The question here is at which share of S replaced by Se the volume per atom of Li2S (antifluorite) reaches 17.47 Å³, within 0.10 Å³. We answer it with PBEsol calculations in VASP. The available settings are limited to 0, 25, 50, 75 and 100 %.

The first run, at 0 %, gives 15.06 Å³. The value from the first run, made at one end of the range of settings, is too low. The remaining candidates all lie on one side of it. Taking 25 % next, we get 15.66 Å³.

That moved toward the target without reaching it. The next run is further on, at 50 %, and gives 16.27 Å³. From a straight line through the previous two runs, the estimate is about 99 %. The next run is at 100 %, as near to it as we can get, giving 17.53 Å³. This lies within the tolerance around the target of 17.47 Å³, and the search stops after four runs.

For reference, here are all of these runs again, in the order they were carried out.

| share replaced (%) | volume per atom (Å³) |
|---|---|
| 0 | 15.06 |
| 25 | 15.66 |
| 50 | 16.27 |
| 100 | 17.53 |